**Search for a target maximum zone-centre phonon frequency without LO shift among crystals of three elements**

This section searches 10 crystals of three elements for a maximum zone-centre phonon frequency without LO shift of 294 cm⁻¹, with a tolerance of 20 cm⁻¹. The maximum zone-centre phonon frequency without LO shift of each candidate is computed in turn with GPAW 26.7.0 at the PBEsol level.

The table below lists the volume per atom of each candidate, taken from earlier calculations.

```
candidate                 volume per atom (Å³)
HgGeSe2 (Pmn2_1)                         23.39
AlGaCo2 (P4/mmm)                         11.49
KZnF3 (cubic perovskite)                 13.30
KLiSe (P4/nmm)                           23.80
Sr2CaO3 (P-3m1)                          15.79
SiCO4 (I4_1md)                            9.60
GeTeO4 (Cmmm)                            11.85
Cd2TeSe (P4/mmm)                         24.56
SrAgP (P6_3/mmc)                         22.61
Li2TlCd (F-43m)                          19.02
```

Among crystals of three elements, a larger volume per atom has mostly gone together with a lower maximum zone-centre phonon frequency without LO shift in earlier results, and the choice was made accordingly. The first candidate is SrAgP, with a maximum zone-centre phonon frequency without LO shift of 252 cm⁻¹. Too low a value calls for a smaller volume per atom. The next candidate, Sr2CaO3 with 15.79 Å³, gives 466 cm⁻¹. Too high a value calls for a larger volume per atom. The next candidate, Li2TlCd with 19.02 Å³, gives 305 cm⁻¹. The result matches the target of 294 cm⁻¹, so this is the crystal sought. The search took three runs.